I search for the pressure at which the effective hole mass of NaBr (rock salt) comes to 0.83 mₑ, accepting a deviation of 0.01 mₑ. Each run is a PBE calculation in FLEUR MaX-R8.1. I took the crystal structures from earlier relaxations with r2SCAN. For the calculations, I am limited to 0, 1.5, 3 and 6 GPa.

Starting at 3 GPa, I get 0.89 mₑ. Too high. I need a second run to see which way to move, and at 1.5 GPa I obtain 0.93 mₑ. From the last two points, a straight line gives roughly 5.2 GPa. The closest setting I can use is 6 GPa, and it gives 0.83 mₑ. This satisfies the tolerance, so no further run is needed.